We look for a crystal with a band gap of 3.1 eV, within 0.1 eV. There are 9 crystals of space group P1 to choose from. Each candidate is calculated on its own, with r2SCAN in the unnamed code.

For every candidate, the mean atomic mass is known in advance. Here it is.

```
candidate      mean atomic mass (u)
TaNbS5                           62
Al5InSbAs3P2                     55
TaNbO5                           51
Ga6In6Sb9As2P                    99
Zn2HgTe3                        119
LaYSiGeO7                        40
TaNbSe5                          96
ScAlGa6O12                       34
Ta5NbO15                         59
```

Which candidate comes next? For crystals of space group P1, earlier results help. A higher mean atomic mass there mostly means a smaller band gap. For LaYSiGeO7, the first candidate, the band gap is 5.0 eV. The result is too high. Next comes a crystal with a higher mean atomic mass. We take TaNbS5 (62 u) and get 0.6 eV. The linear estimate for the mean atomic mass is about 50 u. No crystal left matches it exactly. TaNbO5 comes closest with 51 u and gives 3.1 eV. For TaNbO5 we get 3.1 eV. This is close enough to 3.1 eV, so we stop here.